For MgZnO2 (Pmn2_1), which strain along [001] under uniaxial stress gives a band gap of 1.855 eV? Within 0.007 eV is close enough. Calculations with PBE in GPAW will tell. The available settings are -1.5, 0, +1.5 and +3 %. No others can be run.

We start at 0 %. The result is 1.809 eV. This falls short of the target. One result alone does not show the direction, so the next run is at +1.5 %. It returns 1.760 eV. A linear estimate from the last two points puts the target near -1.4 %. We run at -1.5 %, the closest setting on offer, and get 1.853 eV. The result falls within the tolerance. No further runs are needed.